At which biaxial strain in the (001) plane does the minimum direct gap of AlP (zinc blende) hit 3.838 eV, within 0.020 eV? We find out by running G0W0@PBEsol calculations in VASP. We did not relax the structures in this step. That had already been done with PBE. Keep in mind that the calculations can only be done at 0, +0.75, +1.5 and +2.25 %.

Starting point: 0 %, which gives 3.962 eV. Run one was already at the end of the range, and the value was too high. That leaves one direction to go, so the next run used +1.5 %. Result: 3.733 eV.

The straight line through the two most recent runs hits the target around +0.81 %. At +0.75 %, the nearest available setting, we get 3.847 eV. Good enough: it is inside the tolerance band around 3.838 eV, so no further runs are needed.